Finding the biaxial strain in the (001) plane at which MgNiO2 (C2/m) reaches a wanted density

This search targets a density of 4.96 g/cm³ (within 0.01 g/cm³) for MgNiO2 (C2/m), varying the biaxial strain in the (001) plane. All runs use PET-OMat-S in UPET. Runs can be performed at -0.75, 0, +0.75 and +1.5 %, but not at any intermediate setting.

The first calculation, at -0.75 %, yields 5.07 g/cm³. Given that stretching a crystal usually lowers its density, we step from a result that is too high to +0.75 %. There we find 4.97 g/cm³. The result falls within the tolerance, and no further runs are needed.